Suppose we need the volume per atom of InCuO2 (R-3m) to be 14.23 Å³, to within 0.02 Å³. At which biaxial strain in the (10-10) plane does that happen? Calculations with PET-OMat-S in UPET can tell us. Keep in mind that runs can only be done at the following settings: -1, -0.5, 0, +0.5 and +1 %.

As a first run, we take -1 %. This gives 14.09 Å³.
So far the value is too low. Since stretching a crystal usually gives it more volume, the next setting should lie on the side this points to, so we try 0 %. It gives 14.24 Å³.
Here the result matches the target of 14.23 Å³ within the tolerance, and the search ends.